We look among 13 crystals that contain tungsten for one whose minimum direct gap equals 2.611 eV to within 0.060 eV. Each candidate in turn receives a PBE0@PBE calculation in GPAW. All structures enter these calculations after a prior relaxation with rev-vdW-DF2.

Each candidate comes with a known mean atomic mass, listed here.

| candidate | mean atomic mass (u) |
|---|---|
| WO2 (R3m) | 71.95 |
| WS2 (R3m) | 82.65 |
| W2TeSe3 (P3m1) | 122.03 |
| WMo3Te6Se2 (P-6m2) | 116.27 |
| WTeS (Pm) | 114.50 |
| WMoS4 (P-6m2) | 68.01 |
| W3MoSe3S5 (Pm) | 87.06 |
| W2Te3Se (P-6m2) | 138.24 |
| WMoTe4 (Pmma) | 131.70 |
| W2SeS3 (P2/m) | 90.47 |
| W4TeSe5S2 (P3m1) | 110.16 |
| WMoO6 (Pm) | 46.97 |
| W2TeS3 (P3m1) | 98.58 |

The choice of the next candidate follows a trend seen in earlier results for crystals that contain tungsten: a higher mean atomic mass mostly comes with a smaller minimum direct gap.

We take WS2 first and obtain a minimum direct gap of 3.039 eV. This result is too high, so we turn to a crystal with a higher mean atomic mass: W2SeS3, whose mean atomic mass is 90.47 u. It gives 2.584 eV. The result meets the target of 2.611 eV, so this crystal is the one sought.